## A target mean nearest-neighbour distance among crystals that contain magnesium

The question here is which of 14 crystals that contain magnesium has a mean nearest-neighbour distance of 2.82 Å, within 0.03 Å. The mean nearest-neighbour distance is calculated with PBEsol in Quantum ESPRESSO, one candidate at a time.

The mean atomic mass of each candidate is already known and is listed below.

| candidate | mean atomic mass (u) |
|---|---|
| MgWN2 (P6_3/mmc) | 59 |
| Mg2MoN2F (P-6m2) | 32 |
| BaCaMg4As4 (P2/m) | 57 |
| LiMg4B3N6 (Im-3m) | 16 |
| MgNi2O4 (spinel) | 29 |
| MgZn (Fd-3m) | 45 |
| Mg3Sb2P4 (P-43m) | 49 |
| Mg2HgSeS2 (P3m1) | 65 |
| MgPbSeS (P-6m2) | 86 |
| SrMg2P2 (P-3m1) | 40 |
| Mg2Zn2CdO5 (Imm2) | 37 |
| Mg5CdSe6 (P3m1) | 59 |
| MgCd5S6 (P3m1) | 65 |
| Mg3Te2Se (P3m1) | 68 |

For crystals that contain magnesium, earlier results suggest that a higher mean atomic mass usually comes with a larger mean nearest-neighbour distance, and the search follows this. For the first candidate, MgCd5S6, the mean nearest-neighbour distance comes out as 2.50 Å. The value lies below the target. The next candidate, MgPbSeS, has a higher mean atomic mass of 86 u and yields 2.80 Å. That matches the target of 2.82 Å, so this crystal is the one sought.